A target maximum zone-centre vibration frequency of 339.52 cm⁻¹, with a tolerance of 3.00 cm⁻¹, is set for GaAs (zinc blende). The required share of As replaced by P is located by calculations with PBE in VASP 6.6.1. Only the settings 0, 25, 50, 75 and 100 % are available for runs.

The first run, at 25 %, gives 321.95 cm⁻¹.
A second run at 50 % is needed, because the first value is too low and one run gives no direction. It yields 331.46 cm⁻¹.
A straight line through the last two runs reaches the target at about 71 %. The nearest available setting, 75 %, gives 338.04 cm⁻¹.
The result is close enough to 339.52 cm⁻¹, so the search is ended. In total, three runs were made.

All runs are reported below in the sequence in which they were performed.

```
share replaced (%),max. vibration at Γ (cm⁻¹)
25,321.95
50,331.46
75,338.04
```